Calculations with PBEsol in the unnamed code are performed on one candidate at a time to find which of 9 crystals of space group I4/mmm has a Debye temperature of 372 K, within 20 K.

For each candidate, the mean nearest-neighbour distance obtained in earlier calculations is given in the table below.

| candidate | mean nearest-neighbour distance (Å) |
|---|---|
| TaPd3 | 2.74 |
| Ti4CN3 | 2.10 |
| Al3InN4 | 2.05 |
| Ba3In2O6 | 2.24 |
| Zr4CN3 | 2.28 |
| Al4Co2CuRu | 2.45 |
| Hf4CN3 | 2.25 |
| Ru8W | 2.66 |
| C | 1.52 |

Earlier results for crystals of space group I4/mmm show that those with a larger mean nearest-neighbour distance mostly have a lower Debye temperature. This trend was used to guide the choice of candidates.

For Al3InN4, the first crystal calculated, the Debye temperature comes out as 855 K. The value is too high, and Al4Co2CuRu, having a larger mean nearest-neighbour distance of 2.45 Å, is therefore examined. It gives 566 K. From a straight line through the last two points, the target is expected near a mean nearest-neighbour distance of 2.72 Å. Among those remaining, TaPd3 (2.74 Å) is nearest, and its calculation gives 363 K. This crystal meets the target within the tolerance and is thus the one being looked for.